This part looks for the strain along [100] under uniaxial stress that gives WMo3Te8 (Imm2) a volume per atom of 24.328 Å³, within 0.020 Å³. All runs use LDA in SIESTA. We can only run the calculation at -2.4, -1.6, -0.8 and 0 %.

To begin with, we calculate at 0 % and get 24.454 Å³.

With the value too high at this point, the physics helps: stretching a crystal usually gives it more volume. Following that, the next setting is -0.8 %, which gave 24.339 Å³.

That is inside the tolerance for a target of 24.328 Å³, so we stop after two runs.